The aim is to find, among 15 crystals that contain iodine, one with a longitudinal speed of sound of 3.45 km/s (tolerance 0.08 km/s). Each candidate is calculated in turn with PBEsol in Quantum ESPRESSO 7.5. Each candidate with its known mean atomic mass:

| candidate | structure | mean atomic mass (u) |
|---|---|---|
| CuI | zinc blende | 95.22 |
| Cs4I3Br | Pm-3m | 124.03 |
| Li6I3N | P-3m1 | 43.63 |
| Na4H3I | Pm-3m | 27.74 |
| KTlI2 | P-3m1 | 124.32 |
| RbIO3 | R3m | 52.07 |
| Rb2IF | P4/mmm | 79.21 |
| Rb2IBr | P4/mmm | 94.44 |
| Li4I3Br | Pm-3m | 61.05 |
| Cu2HgI4 | I-42m | 119.33 |
| MgZr2IN3 | P4/mmm | 53.67 |
| SrIF | P6_3/mmc | 77.84 |
| Li4HI3 | Pm-3m | 51.18 |
| CsRbGe2I6 | Pm | 112.50 |
| In2IBr | C2/m | 109.11 |

For crystals that contain iodine, earlier results mostly pair a higher mean atomic mass with a lower longitudinal speed of sound, and this guides the search.

The first candidate is RbIO3, with a longitudinal speed of sound of 3.28 km/s.

Since the value is too low, we pick Li6I3N with its lower mean atomic mass (43.63 u) and obtain 3.75 km/s.

A linear estimate from the last two results points to a mean atomic mass near 49.02 u, so we take Li4HI3 (51.18 u), the nearest remaining, and get 3.45 km/s.

That matches 3.45 km/s within tolerance, and this crystal is the one looked for, found after three runs.